The aim was to find, among 8 crystals of space group P4/nmm that contain oxygen, one whose volume per atom is 19.2 Å³ to within 0.2 Å³, calculating candidates one after another with vdW-DF-C09 in SIESTA.

The mean atomic mass, already known for every candidate, is listed below.

\begin{tabular}{lr}
\hline
candidate & mean atomic mass (u) \\
\hline
SnPbO2 & 89 \\
LaCuSeO & 74 \\
PbO & 112 \\
YIO & 77 \\
BaSnO2 & 72 \\
SnO & 67 \\
WO3 & 58 \\
GeSnO2 & 56 \\
\hline
\end{tabular}

Earlier results for crystals of space group P4/nmm that contain oxygen show that those with a higher mean atomic mass mostly have a larger volume per atom, which guides the choice among these candidates.

1. Starting with SnO, we obtain 17.7 Å³.
2. Since the result is too low, we chose YIO, whose mean atomic mass is higher at 77 u, and obtained 22.9 Å³.
3. A straight line through the last two results puts the target at a mean atomic mass of about 70 u. Of the remaining candidates, BaSnO2 (72 u) comes nearest, and it gives 19.1 Å³.

That is close enough to the target, 19.2 Å³, and the search ends with this crystal after three runs.